The question is which of the 10 sheets that contain sulfur reaches an electron affinity of 5.6 eV within 0.1 eV. Each candidate gets its own calculation with r2SCAN in the unnamed code. Before these calculations, all crystal structures had been relaxed with PBE+D3(BJ). The table below gives the band gap of each candidate, taken from earlier calculations.

| candidate | form | band gap (eV) |
|---|---|---|
| MnS2 | turned 180°, S over S | 0.19 |
| WMoS4 | 2 layers | 1.35 |
| In2SeS | 2 layers | 1.61 |
| MgTiP2S6 | 2 layers | 0.31 |
| SnS2 | single layer | 1.90 |
| Sb2TeSeS | 3 layers | 0.68 |
| TiSnS4 | single layer | 0.29 |
| NiPS3 | single layer | 0.81 |
| Hf2Se3S | single layer | 0.88 |
| GeSeS | single layer | 0.19 |

For sheets that contain sulfur, earlier results link band gap and electron affinity. A larger band gap usually comes with a smaller electron affinity. The next candidate is chosen on this basis.

First comes WMoS4, with an electron affinity of 4.2 eV. Since this falls short of the target, the search moves to a smaller band gap. MnS2 has 0.19 eV and gives 5.6 eV. Its value meets the target of 5.6 eV. This is the crystal that was looked for.